We want the band gap of Cs2SnCl6 (Fm-3m) to equal 3.1 eV, within 0.1 eV. The setting we vary is the thickness of a film with (110) faces. Each run is a PBEsol calculation in VASP. Keep in mind that only a few settings are available. They are 3.7, 7.3, 11 and 14.6 Å.

At 14.6 Å, the first calculation yields 2.6 eV. A result that is too low at the outermost setting leaves only one direction open. The subsequent run therefore used 11 Å, for which the value was 2.7 eV. We are getting closer. To reach the target, we go further, to 7.3 Å. This yields 2.9 eV. The last step went the right way. It did not go far enough. So we continue to 3.7 Å, which gives 3.1 eV. That is what we wanted. The target of 3.1 eV is reached within the tolerance, and the search ends after four runs.

Let us gather all the runs in one place. The table below shows them in the order they were made.

```
thickness (Å)	band gap (eV)
14.6	2.6
11	2.7
7.3	2.9
3.7	3.1
```